Adjustment of biaxial strain in the (0001) plane to a target minimum direct gap in ZrIN (R-3m)

For ZrIN (R-3m), the biaxial strain in the (0001) plane is sought at which the minimum direct gap equals 1.603 eV within a tolerance of 0.004 eV. The calculations use LDA in Quantum ESPRESSO 7.5. Structural relaxation preceded the calculations and was carried out with PBE+D3(BJ). At settings other than -1.5, -1, -0.5 and 0 %, no runs could be done.

A first run is made at -1 %. It gives 1.631 eV. This value is too high. Since a single run does not indicate in which direction to proceed, a second run is made at 0 %. It gives 1.688 eV. A linear estimate from the last two results places the target near -1.49 %. The run is made at -1.5 %, the closest available setting, and yields 1.602 eV. This lies within the tolerance, and the search ends after three runs.